The question here is at which pressure the lattice parameter a of YHF (half-Heusler) reaches 5.32 Å, within 0.01 Å. We answer it with r2SCAN calculations in the unnamed plane-wave code. Keep in mind that calculations can be run only at 0, 4, 8 and 12 GPa, so the answer has to be one of these settings.

We start at 0 GPa and obtain 5.39 Å. The result so far is too high, and pressure usually shortens the lattice parameters. On that basis the search continues with 4 GPa, which returns 5.32 Å. The result lies within the tolerance, which completes the search after two runs.